Finding the biaxial strain in the (0001) plane that gives HfSn3S8 (R-3m) a set density

Find, with PBEsol in GPAW 26.7.0, the biaxial strain in the (0001) plane that gives HfSn3S8 (R-3m) a density of 4.67 g/cm³ within 0.01 g/cm³. The search is restricted to the settings 0, +0.5, +1 and +1.5 %.

Start at 0 %, which gives 4.77 g/cm³. The value is too high. Since stretching a crystal usually lowers its density, the next setting is +0.5 %, which gives 4.73 g/cm³. Going on in the same direction, the run at +1 % gives 4.70 g/cm³. Drawing a straight line through the last two results gives roughly +1.50 %. The closest setting, +1.5 %, yields 4.66 g/cm³. This lies within the tolerance. Done after four runs.